This section identifies which of 12 crystals of four elements has a volume per atom of 24.48 Å³, within 0.80 Å³. The volume per atom is calculated for one candidate at a time with PBE+D3 in SIESTA 5.4.2. The following table gives the known mean atomic mass of every candidate.

```
candidate,mean atomic mass (u)
Sb2SeSI2 (Pmc2_1),101.4
Lu2AlGaO6 (R3),54.3
AlGa4As4N (I-4m2),62.0
MgZnNF (P-6m2),30.7
AlGa3In2As6 (P31m),76.3
MgZn2CdTe4 (P-4m2),97.2
ZnCdTeSe (R3m),96.1
MgZnCdO3 (Cm),41.7
AlGaAg2Te4 (I-4),102.9
MgZn2SnO4 (P1),42.2
AlGaInP3 (Cm),50.7
Ba4SrCdO6 (Pmmm),70.4
```

In earlier work on crystals of four elements, crystals with a higher mean atomic mass were mostly found to have a larger volume per atom. The search uses this tendency to select candidates.

Calculated first, ZnCdTeSe has a volume per atom of 29.21 Å³.

Since the result is too high, AlGa3In2As6 is chosen next for its lower mean atomic mass (76.3 u). Its calculation yields 25.51 Å³.

The last two results, taken on a straight line, point to a mean atomic mass of about 70.8 u. The closest remaining crystal, Ba4SrCdO6 with 70.4 u, gives 19.13 Å³.

The search ended without a match. The results so far and the rule that guided the search place the wanted crystal at a mean atomic mass between 70.4 u and 76.3 u, but none of the untried candidates lies in that range. The closest result was that of AlGa3In2As6, at 25.51 Å³.